Selecting one of the crystals of four elements by its Young's modulus

Out of 16 crystals of four elements we seek one whose Young's modulus is 164.5 GPa to within 5.0 GPa, computing the Young's modulus for one candidate at a time with SevenNet-0 in SevenNet 0.13.0.

Before the search starts, the volume per atom of the candidates is already available from earlier calculations. The values are collected here.

```
candidate    structure  volume per atom (Å³)
ScInSi2O7           C2                12.145
LaScIn2O6           R3                13.851
ZrHfNb2N4         P2/m                11.478
ScZnGaC2         P-4m2                13.619
ErMn2AlAs         I4mm                16.516
Ba2TaSbO6       P4/mmm                15.382
Ti3Co3Si2Ge        P-6                13.220
Al4NiAgIr2        Cmmm                14.110
La2Co3AuSi4      P-4m2                16.937
VNiSiGe             Pm                13.904
K2Si2Ge2O7       P-3m1                15.589
Sc6AlInN8         C2/m                11.312
Mg2Zn5CdO8         R3m                12.903
Tl2AgAuO4        P-6m2                17.128
Ba2Sn3PbO9      P4/mmm                14.478
MnCo3Ni2Pt2       C2/m                12.435
```

In earlier results for crystals of four elements, those with a larger volume per atom mostly had a lower Young's modulus. This trend is used to decide which candidate to try next.

The first candidate is Al4NiAgIr2, with a Young's modulus of 88.1 GPa. The result lies below the target, which points to a smaller volume per atom. The next candidate is ZrHfNb2N4, with 11.478 Å³, and it gives 181.6 GPa. Assuming a linear relation through the last two results, the target corresponds to a volume per atom of about 11.959 Å³. The remaining candidate closest to this is ScInSi2O7, with a volume per atom of 12.145 Å³, and it yields 161.1 GPa. With this the search is complete. This crystal meets the target of 164.5 GPa within the tolerance.